Screening crystals of space group Fm-3m that contain chlorine for a target density

This study searches among 10 crystals of space group Fm-3m that contain chlorine for one with a density of 3.72 g/cm³, to within 0.06 g/cm³, calculating candidates one by one with PBEsol in VASP. The following table lists the candidates together with their known mean atomic mass.

| candidate | mean atomic mass (u) |
|---|---|
| Cs2LiLaCl6 | 62.4 |
| TiNbCl6 | 44.2 |
| K3LaCl6 | 46.9 |
| K3PCl6 | 36.1 |
| K2GaAgCl6 | 46.8 |
| K2PbClF6 | 43.5 |
| NaTlCl3 | 66.7 |
| Cs2GdAgCl6 | 74.4 |
| Cs2LiGaCl6 | 55.5 |
| Cs2ScTlCl6 | 72.8 |

In earlier results for crystals of space group Fm-3m that contain chlorine, candidates with a higher mean atomic mass have mostly had a higher density. This is used here to narrow the choice.

1. We begin with NaTlCl3, for which the calculation gives 3.41 g/cm³.
2. To raise the value toward the target, we move to a higher mean atomic mass with Cs2ScTlCl6, whose mean atomic mass is 72.8 u. Its result is 3.70 g/cm³.

That value is close enough to the target of 3.72 g/cm³, so this crystal is the one sought.